# Matching a target density within crystals of space group P-4m2 that contain phosphorus

From 16 crystals of space group P-4m2 that contain phosphorus, find one with a density of 6.8 g/cm³, to within 0.2 g/cm³. Candidates are calculated singly with PET-OMat-S in UPET.

Already available for every candidate is its mean atomic mass:

| candidate | mean atomic mass (u) |
|---|---|
| GaInP2 | 61.62 |
| Ni2PCl | 45.95 |
| Al2GaInP4 | 45.30 |
| Al3GaAs2P2 | 45.31 |
| Nb4Pd3P8 | 62.58 |
| Co2PCl | 46.07 |
| Al2AsP | 39.96 |
| ZnSnP2 | 61.51 |
| Al3AsP2 | 36.30 |
| Ni3Pt3P2 | 102.91 |
| Mg2PCl | 28.76 |
| InAuP2 | 93.43 |
| InBP2 | 46.89 |
| In4SbP2N | 82.12 |
| Li2Zn2AsP | 41.76 |
| Al6AsP5 | 32.64 |

Earlier results for crystals of space group P-4m2 that contain phosphorus show that those with a higher mean atomic mass mostly have a higher density. This guides the choice of the next candidate. First comes Al3AsP2. Its density is 2.8 g/cm³. Since the value is too low, the search moves to a higher mean atomic mass. The choice is Nb4Pd3P8 (62.58 u), which gives 6.7 g/cm³. The calculation for Nb4Pd3P8 gives 6.7 g/cm³, which meets the target. In total, two runs were made.